# Log: volume per atom of B2PN (R3m) as a function of biaxial strain in the (0001) plane

I am searching for the biaxial strain in the (0001) plane that brings the volume per atom of B2PN (R3m) to 8.70 Å³, within 0.03 Å³. Each run is a PBE calculation in VASP. The settings open to me are -2, -1, 0, +1 and +2 %, and nothing else.

At 0 % the result is 8.87 Å³. So far the result is too high. I know that stretching a crystal usually gives it more volume, so the next setting to try was −2 %. It gave 8.56 Å³. The linear estimate from the last two runs is about −1.1 %. I used −1 %, the closest setting, and got 8.71 Å³. That matches 8.70 Å³ within tolerance. Done.